The volume per atom is to be calculated, candidate by candidate, for 11 crystals that contain sulfur until one matches 28.281 Å³ within 0.500 Å³. All runs use r2SCAN+D3(BJ) in the unnamed plane-wave code.

The mean atomic mass of each candidate is already known and listed below.

```
candidate   structure  mean atomic mass (u)
GeS2             Ibam                 45.58
Nb2SO3             Pm                 44.31
CaMgAlAgS4        I-4                 40.93
TiReS4          P-6m2                 60.39
In4Te2SeS        P3m1                103.19
LuBiS2O        P4/nmm                 92.81
Zr3Se5S            Cm                 77.84
NbMoS4           C2/m                 52.85
ZrSO           P4/nmm                 46.43
BiAsTe2S          R3m                114.23
Cd6Se5S            R3                 91.78
```

Among crystals that contain sulfur, previous calculations indicate that those with a higher mean atomic mass tend to have a larger volume per atom. The search uses this trend.

The first candidate is Zr3Se5S, with a volume per atom of 25.105 Å³. Since the value lies below the target, we choose LuBiS2O, a crystal with a higher mean atomic mass (92.81 u). It returns 20.706 Å³. Contrary to the expected trend, LuBiS2O moves the result away from the target. The mean atomic mass is clearly not the whole story. To raise the result, the search moves to a higher mean atomic mass with BiAsTe2S (114.23 u), which gives 27.959 Å³. BiAsTe2S meets the target with 27.959 Å³, after three runs.